Search over pressure for a target volume per atom of K5Br2N (P4/mmm)

For K5Br2N (P4/mmm), the pressure is varied until the volume per atom comes to 32.15 Å³, within 0.20 Å³. The calculations use PBE in VASP 6.6.1. The available settings are 0, 0.5, 1 and 2 GPa, and runs at any other setting are not possible.

At 0 GPa, the result is 34.70 Å³.

Because pressure lowers the volume per atom, a value that is too high calls for a move toward 1 GPa. That run gives 32.24 Å³.

This matches the target within tolerance. Two runs in total.